### Which thickness of a film with (10-10) faces gives the wanted band gap for BP (wurtzite)

At which thickness of a film with (10-10) faces does the band gap of BP (wurtzite) equal 1.25 eV, within 0.02 eV? Calculations with HSEsol in VASP settle it. Before these calculations, the structures had been relaxed with PBE. The search is limited to 8.3, 11.1, 13.9 and 16.6 Å. Runs cannot be made at any other setting.

A first calculation at 13.9 Å gives 1.18 eV. The value is too low. With only one run, the right direction is unclear. The second run, at 8.3 Å, gives 1.45 eV. The results at 8.3 Å and 13.9 Å bracket the target. So 11.1 Å, which lies between, is tried next. It gives 1.26 eV. This is within the tolerance. The search ends.